Which of 10 crystals that contain silver has a transverse speed of sound of 1.21 km/s, within 0.03 km/s? The transverse speed of sound is calculated for one candidate at a time with MACE-MPA-0 in MACE 0.3.16.

The table lists the mean nearest-neighbour distance of each candidate as obtained in earlier calculations.

```
candidate   structure  mean nearest-neighbour distance (Å)
CoAgPtRu         Pmmm                                2.706
Al2CuAg        P4/mmm                                2.658
LiAgBi2O6         R32                                2.108
Ag2Hg4Pd3        Fmm2                                2.861
AlCuAg           Imm2                                2.614
Ta2Ag       CdI2 type                                2.698
AlInAg2Te4        I-4                                2.727
Al2NiAg          R-3m                                2.564
MnCuAg2        P4/mmm                                2.754
Zn2GaAgTe4      I-42m                                2.696
```

For crystals that contain silver, earlier results indicate that the transverse speed of sound mostly falls as the mean nearest-neighbour distance rises: a larger mean nearest-neighbour distance usually means a lower transverse speed of sound. This informs the selection.

For AlCuAg, the first candidate, the transverse speed of sound comes out as 1.74 km/s.

The value is too high. Ag2Hg4Pd3 is calculated next, because its mean nearest-neighbour distance of 2.861 Å is larger. The result is 1.23 km/s.

It is thus the crystal sought, found after two runs.